### A search over strain along [0001] under uniaxial stress for a given minimum direct gap in ZnCdSeS (P3m1)

At what strain along [0001] under uniaxial stress does the minimum direct gap of ZnCdSeS (P3m1) come to 1.18 eV, within 0.01 eV? Calculations with r2SCAN in GPAW will settle this. The calculations are limited to a fixed set of settings, namely -2.4, -1.6, -0.8 and 0 %, and no values in between are available.

Starting at 0 %, we find 1.14 eV. The first run used a setting at one end of the available range, and its value came out too low. Only settings on one side remain, so the next run uses −0.8 %. It gives 1.18 eV. The result is close enough to the target of 1.18 eV, and no further runs are needed.